**A search over crystals of space group Imm2 for a given formation energy**

The task is to pick out, from 14 crystals of space group Imm2, a crystal whose formation energy is −1.489 eV/atom within 0.060 eV/atom. Each candidate is calculated in turn with PBEsol, using VASP. Here is the mean nearest-neighbour distance of each candidate, as known from earlier calculations:

| candidate | mean nearest-neighbour distance (Å) |
|---|---|
| Al2In3Sb5 | 2.723 |
| Al5Ga2InAs2N6 | 2.001 |
| Hf2TiNb4N7 | 2.169 |
| AlGaInSb3 | 2.692 |
| CoPt | 2.572 |
| HfTaSiO6 | 2.002 |
| Ga3AsN2 | 2.035 |
| Sc8Te3Se5 | 2.714 |
| Nb2SnS | 2.559 |
| Al2Ga3Sb4N | 2.461 |
| Hg5Te2Se2S | 2.674 |
| Al3As2P | 2.401 |
| AuSi2P3 | 2.261 |
| AlGaBP3 | 2.194 |

For crystals of space group Imm2, earlier results suggest that the mean nearest-neighbour distance and the formation energy mostly rise together: a larger mean nearest-neighbour distance tends to mean a higher formation energy. I chose the candidates with this in mind. The first calculation, for Nb2SnS, gave −0.485 eV/atom. Too high, so the search moved to a smaller mean nearest-neighbour distance. The next candidate, Hf2TiNb4N7 with 2.169 Å, gave −1.548 eV/atom. Since that is close enough to −1.489 eV/atom, this crystal is the one the search was meant to find, and the search ends after two runs.